Among 11 films with (001) faces that contain silicon, one with an ionisation energy of 5.1 eV within 0.1 eV is sought. Candidates are calculated one after the other with PBE using GPAW. The following table lists the band gap of the candidates, taken from earlier calculations.

```
candidate	crystal structure	film	band gap (eV)
SiGe2Sn(001)	C2/m	21.3 Å, H-capped	0.23
Si(001)	diamond	9.5 Å, H-capped	1.32
SiGe2(001)	Cmcm	16.4 Å, H-capped	0.28
Si2Ge(001)	C2/c	6.5 Å, H-capped	1.12
Mg3Si3Se2O7(001)	–	7 Å, Se at the surface	1.04
SiGeSn2(001)	C2/m	7.5 Å, H-capped	0.75
SiSn(001)	Pmma	6.1 Å, H-capped	1.04
Mg3Si3S2O7(001)	–	7 Å, S at the surface	1.74
MgSiO3(001)	C2/m	5.6 Å	2.83
SiGe6(001)	C2/m	9.2 Å, H-capped	0.76
Si5Se2O8(001)	–	9 Å, Se at the surface	2.39
```

In selecting candidates, use is made of the observation, based on earlier results for films with (001) faces that contain silicon, that a larger band gap is mostly associated with a higher ionisation energy.

As the first candidate, Mg3Si3Se2O7(001) is calculated, yielding an ionisation energy of 4.9 eV. The result is below the target, which points to a crystal with a larger band gap. For Si2Ge(001), with a band gap of 1.12 eV, the value obtained is 4.7 eV. Against the expected tendency, Si2Ge(001) takes the value further from the target. Evidently, the band gap does not determine the outcome on its own. Since the result falls short of the target, the next candidate is chosen with a larger band gap. This is Mg3Si3S2O7(001), with a band gap of 1.74 eV, and its calculation yields 6.0 eV. A linear estimate from the last two results puts the target near a band gap of 1.31 eV. The closest remaining candidate is Si(001) (1.32 eV), which yields 5.1 eV. The result matches the target of 5.1 eV within the tolerance, so this crystal is identified as the one sought.